This search covers 12 crystals of two elements. The target Young's modulus is 154.8 GPa, within 10.0 GPa. Candidates are calculated one after the other with MACE-MPA-0 in MACE 0.3.16. Known values of volume per atom from earlier calculations are given in the table for each candidate.

```
candidate    structure  volume per atom (Å³)
Al3Cu4            R-3m                 13.76
MnFe2             C2/m                 10.66
AlTe         rock salt                 25.38
AlN           wurtzite                 10.68
CuPt8           I4/mmm                 15.27
Fe3Co5            Pmm2                 11.52
BN           rock salt                  5.31
MgSe       zinc blende                 27.09
RuGe2             Cmce                 16.66
Co5Ir             Cmmm                 11.66
TaCu           WC type                 15.23
ScPt5           P6/mmm                 17.90
```

For crystals of two elements, earlier results link volume per atom and Young's modulus. A larger volume per atom mostly comes with a lower Young's modulus. The choice below follows this. First candidate: BN. Its Young's modulus comes out at 519.8 GPa. The result is too high. Next is a crystal with a larger volume per atom: AlTe, with 25.38 Å³. It gives 59.9 GPa. Below the target. Next candidate: ScPt5, with a smaller volume per atom of 17.90 Å³. Result: 159.3 GPa. The result is within the tolerance. This crystal is the answer. The search took three runs.